Target net spin moment per atom among crystals that contain nickel

Among 16 crystals that contain nickel, one with a net spin moment per atom of 0.527 μB, within 0.050 μB, was sought. Each candidate was calculated in turn with PBE in FLEUR. These calculations used structures relaxed previously with PBEsol.

Values of the density of states near the Fermi level from earlier calculations are given below for all candidates.

| candidate | DOS within 0.2 eV of the Fermi level (states/eV per atom) |
|---|---|
| NiPt3 (C2/c) | 1.60 |
| NiPd (WC type) | 1.93 |
| MnNi2P (Heusler) | 0.60 |
| Ni2Pd (P-3m1) | 1.62 |
| CoNiCuRu (F-43m) | 1.22 |
| NaNiO2 (P6_3/mmc) | 0.93 |
| Fe7Ni (Cmmm) | 1.11 |
| CoNiPtRu (Pmmm) | 1.55 |
| MnCoNiPd (Pmm2) | 0.79 |
| Co2Ni4PdPt (Pmmm) | 1.42 |
| MnAlNi2 (Heusler) | 0.67 |
| Fe2NiPt (Pmmm) | 0.60 |
| FeCoNi3Pd3 (P-4m2) | 1.19 |
| CoNi2Cu (P2/m) | 1.28 |
| MnInNiAu (F-43m) | 0.57 |
| CaNi5 (P6/mmm) | 1.18 |

The choice was guided by earlier results for crystals that contain nickel, in which a higher density of states near the Fermi level mostly went with a smaller net spin moment per atom.

For Fe7Ni, the first candidate, the net spin moment per atom came out as 2.152 μB.

Since the value exceeded the target, NiPd, with its higher density of states near the Fermi level of 1.93 states/eV per atom, was taken next, giving 0.529 μB.

Target met: NiPd, with 0.529 μB, after two runs.